## Search over pressure for a target density in B2PN (P3m1)

The task is to find the pressure at which the density of B2PN (P3m1) reaches 3.060 g/cm³, within 0.010 g/cm³, using PBE+D3(BJ) calculations in VASP. Runs are possible at 0, 1.5, 3 and 6 GPa only, so the answer has to be one of these settings.

The search begins at 1.5 GPa, with a result of 2.898 g/cm³. The value so far is too low. Since pressure raises the density, the next setting is 6 GPa, which gives 3.059 g/cm³. This is within the tolerance, and the search ends after two runs.